The question is at which strain along [11-20] under uniaxial stress the uniaxial stress of Li2TaNbO6 (R3) reaches -4.550 GPa, within 0.400 GPa. I answered it with calculations using PBEsol in VASP. The available runs are at -2.4, -1.2, +1.2 and +2.4 %, and computing at any other setting was not possible.

A first run at +1.2 % yields 2.240 GPa. Given that more stretching needs more tensile stress and that the result is too high, -2.4 % is next. That run returned -4.547 GPa. With that, the target is met within tolerance and no further runs are needed.